Calculations with PBEsol in VASP are used, one candidate at a time, to find which of 9 crystals that contain lithium reaches a volume per atom of 17.3 Å³, allowing 0.6 Å³. Already known for all of them, the mean atomic mass is shown in the following table.

\begin{tabular}{lrr}
\hline
candidate & structure & mean atomic mass (u) \\
\hline
KLiH2O2 & Pm & 13.3 \\
Na2LiRh3O6 & C2/m & 38.1 \\
LiMg2O4 & Imma & 17.1 \\
Li4BN2Cl & P4/mmm & 12.8 \\
Ca4Li2ZnCd & R-3m & 44.0 \\
LiO & rock salt & 11.5 \\
LiInPI & R3m & 69.9 \\
LiHfGe & I4/mmm & 86.0 \\
SrLiO2 & P4/mmm & 31.6 \\
\hline
\end{tabular}

Within crystals that contain lithium, previous results suggest that a higher mean atomic mass usually comes with a larger volume per atom, so the mean atomic mass serves as a guide. The first candidate is Ca4Li2ZnCd, with a calculated volume per atom of 26.8 Å³. Since the result lies above the target, the next candidate should have a lower mean atomic mass. The crystal Li4BN2Cl, with 12.8 u, gives 17.1 Å³. This meets the target of 17.3 Å³ within the tolerance, so this crystal is the match, after two runs.